Which of the crystals that contain iridium meets a set mean nearest-neighbour distance

Among 14 crystals that contain iridium, one with a mean nearest-neighbour distance of 2.37 Å, within 0.01 Å, was sought. Candidates were calculated one after another with PET-OMat-S in UPET.

Each candidate's mean atomic mass was available in advance and is tabulated here.

```
candidate	structure	mean atomic mass (u)
NiCuIrRu	F-43m	103.9
AlCoCuIr	F-43m	85.4
Ni3IrSi2	P-3m1	70.7
AgRhIr2	P3m1	148.8
Al2Ir	P4/mmm	82.1
CrIr3	Cu3Au type	157.2
CoIr	NiAs type	125.6
Mn2CoIr	C2/m	90.3
Al5Cu4Ir3	Cmm2	80.5
Fe2NiIr	P4/mmm	90.7
Ni2Ir2SiGe	P-6m2	100.4
CaIr2O6	P-31m	57.8
NiPd2IrGe2	P4/nmm	101.5
AgIr3	Cu3Au type	171.1
```

For crystals that contain iridium, earlier results indicated that the mean nearest-neighbour distance was mostly larger when the mean atomic mass was higher. Candidates were picked on that basis. Candidate 1, AgRhIr2, gave a mean nearest-neighbour distance of 2.71 Å. The result lay above the target. The next candidate, AlCoCuIr, had a lower mean atomic mass (85.4 u) and gave 2.54 Å. Since the value exceeded the target, CaIr2O6 was chosen for its lower mean atomic mass of 57.8 u. Its result was 2.03 Å. Linear estimate of the mean atomic mass at the target: about 76.2 u. Nearest remaining candidate: Al5Cu4Ir3 (80.5 u). Result: 2.43 Å. Above target, so the search moved to a lower mean atomic mass: Ni3IrSi2 (70.7 u) gave 2.38 Å. This crystal met the target, so the search stopped here.